Calculations with PBE in VASP 6.6.1 are carried out at several settings of pressure in order to determine where the mean nearest-neighbour distance of BaNi2As2 (I4/mmm) reaches 2.5610 Å, within 0.0020 Å. Calculations are available only at the following settings: 0, 1.5, 3 and 6 GPa.

Starting at 0 GPa, the value obtained is 2.5861 Å. With the value too high, the relation that pressure usually brings the atoms closer together determines the side on which to continue. The run at 3 GPa returns 2.5616 Å. This value agrees with the target of 2.5610 Å within the tolerance, so no further run is required.